Here we search 13 crystals of space group C2/m for a maximum zone-centre phonon frequency without LO shift of 734.30 cm⁻¹, to within 20.00 cm⁻¹. Each candidate is calculated in turn with PET-OMAD-S, using UPET. Already known for all candidates is the mean atomic mass, listed below.

| candidate | mean atomic mass (u) |
|---|---|
| Al2O3 | 20.39 |
| Ti6C5 | 31.57 |
| LiTa2AgTe6 | 124.23 |
| HfMoN2 | 75.61 |
| Y3Sc4N7 | 38.90 |
| TaV4 | 76.94 |
| Hf3Ti2MoN6 | 67.60 |
| Pt2RhTe6 | 139.85 |
| In2CoAg3O6 | 59.01 |
| ZrTi5N6 | 34.55 |
| InPt4Sb | 169.48 |
| Zr5CN4 | 52.42 |
| In2PdPt | 132.78 |

Among crystals of space group C2/m, a higher mean atomic mass has mostly gone with a lower maximum zone-centre phonon frequency without LO shift in earlier results. That is used here to pick candidates. We start with InPt4Sb. Its maximum zone-centre phonon frequency without LO shift comes out at 213.53 cm⁻¹. Since the value falls short, we turn to Zr5CN4, with a lower mean atomic mass of 52.42 u. The result is 595.90 cm⁻¹. Too low, so the next pick has a lower mean atomic mass. That is Al2O3, at 20.39 u, and it comes out at 811.40 cm⁻¹. A linear estimate from the last two results points to a mean atomic mass of about 31.85 u. The closest remaining candidate is Ti6C5 (31.57 u), which gives 726.16 cm⁻¹. This crystal meets the target, so the search is done.